Among 8 crystals that contain nitrogen, we want one whose density comes to 5.45 g/cm³, within 0.10 g/cm³. Calculations run one candidate at a time with r2SCAN in VASP. For every candidate, the mean atomic mass is known in advance. Here they are:

| candidate | structure | mean atomic mass (u) |
|---|---|---|
| Nb2MoCN2 | P-6m2 | 53.6 |
| Si4GeSnN8 | Pm | 29.7 |
| Si3Ge3N8 | Imm2 | 29.6 |
| Y2Al3InN6 | C2/m | 38.1 |
| In6As5N | P31m | 89.8 |
| HfTi3VN5 | Cm | 44.3 |
| Zr2HfNbN4 | R3m | 63.7 |
| HfMoN2 | C2/m | 75.6 |

In earlier results for crystals that contain nitrogen, the ones whose mean atomic mass is higher mostly have a density that is higher, so the mean atomic mass is a useful guide here. The search begins with HfTi3VN5. Its density is 7.48 g/cm³. Being too high, this points towards a lower mean atomic mass. The candidate Si3Ge3N8, with a mean atomic mass of 29.6 u, gives 5.41 g/cm³. That matches the target of 5.45 g/cm³, and the search ends after two runs.